Finding the number of layers that gives MoSe2 (R3m) a target band gap

We look for the number of layers at which MoSe2 (R3m) has a band gap of 1.29 eV, within 0.04 eV, using HSE06@PBE calculations in GPAW 26.7.0. The geometries come from an earlier relaxation with PBE+D3(BJ). Calculations are available only at the following settings: 1, 2, 3 and 4 layers.

Starting at 1 layer, the run gives 2.10 eV. Starting at an extreme setting gave a value above the target. The remaining candidates therefore all lie on one side, and 2 layers is tried next. The result is 1.60 eV. Moving further in the same direction, to 4 layers, gives 1.28 eV. The search is complete, since the result now meets the target of 1.29 eV within the tolerance. It used three runs.